Searching crystals that contain manganese for a wanted density of states near the Fermi level

Question: which of these 11 crystals that contain manganese reaches a density of states near the Fermi level of 0.61 states/eV per atom, within 0.02 states/eV per atom? We answer it with PW91 in FLEUR, one candidate per run. Before these calculations, the structures were relaxed with a different method, PBE.

The mean atomic mass of each candidate is already known. It is listed below.

```
candidate	structure	mean atomic mass (u)
Mn6Cd2CN	P4/mmm	58.0
MnFe3B4	Pm	33.2
MnFeO2	I4_1/amd	35.7
Mn3Co2Ni	P4/mmm	56.9
MnAl2Ni	P4/mmm	41.9
MnCo2Ge	Heusler	61.4
MnFePt6	P4/mmm	160.2
Mn3SnC	Pm-3m	59.1
MnCoNi3Pd3	Pmm2	76.2
MnFeCoNi	Pmmm	57.1
LaMnPb2	I4/mmm	152.1
```

Earlier results for crystals that contain manganese show a pattern. Those with a higher mean atomic mass mostly have a higher density of states near the Fermi level. This guides our choice.

Candidate 1 is MnFeO2. We get a density of states near the Fermi level of 0.69 states/eV per atom.

The result is too high. Next comes a crystal with a lower mean atomic mass. We take MnFe3B4 (33.2 u) and get 0.61 states/eV per atom.

So this crystal is the one we wanted. We stop.